The task is to find which of 12 crystals that contain boron has a density of 2.8 g/cm³, within 0.5 g/cm³. The density is calculated one candidate at a time with PET-MAD-S 1.6 in UPET. Before starting, we already had the mean atomic mass for all candidates, given in the following table.

```
candidate,structure,mean atomic mass (u)
W2B,I4/mcm,126.2
In2B2PN3,Cm,40.5
B2AsP,Cm,31.9
Mo3B2,P4/mbm,61.9
B6P,R-3m,13.7
GaBPN,P3m1,31.4
Sc3InB2N6,C2,29.6
NaLiB2Br8,Amm2,57.6
W4BTe,I-4m2,145.6
InB4N5,R3m,22.8
InB5N6,P31m,21.1
NbB2,P6/mmm,38.2
```

Earlier results for crystals that contain boron show that those with a higher mean atomic mass mostly have a higher density. That gives a sensible way to choose which candidate to try.

The first candidate is W4BTe, and its density comes out at 14.3 g/cm³. The value is too high. Going to a lower mean atomic mass leads to NbB2 at 38.2 u, which gives 6.8 g/cm³. This is more than the target, which points toward a lower mean atomic mass. B6P, with 13.7 u, gives 2.6 g/cm³. This is close enough to the target of 2.8 g/cm³, so the search ends here, after three runs.